Task: among 14 crystals that contain gold, find one with a minimum direct gap of 0.40 eV, within 0.07 eV. The minimum direct gap is calculated one candidate at a time with LDA in GPAW.

Candidates with their known mean atomic mass:

```
candidate   structure  mean atomic mass (u)
AgAuHgSiS4        I-4                    83
BaAu2Se4       I4_1/a                   121
AlAuO2           R-3m                    64
K5AuSbP        P6_3mc                    68
AgAuS            Cmcm                   112
CaAu2Se4       I4_1/a                   107
ScAuO2       P6_3/mmc                    68
Mg2GaAuS4       I-42m                    55
InAuS2           R-3m                    94
Au4S3O3            C2                    93
AlAuS2           R-3m                    72
Au3N        ReO3 type                   151
YAuS2O8          Amm2                    40
KAuCl4         I4/mcm                    63
```

For crystals that contain gold, a higher mean atomic mass has mostly come with a smaller minimum direct gap in earlier results, and the choice uses this.

AgAuS comes first, with a minimum direct gap of 0.21 eV. Too low. A crystal with a lower mean atomic mass comes next: CaAu2Se4, at 107 u. It gives 0.40 eV. This is the crystal that was looked for.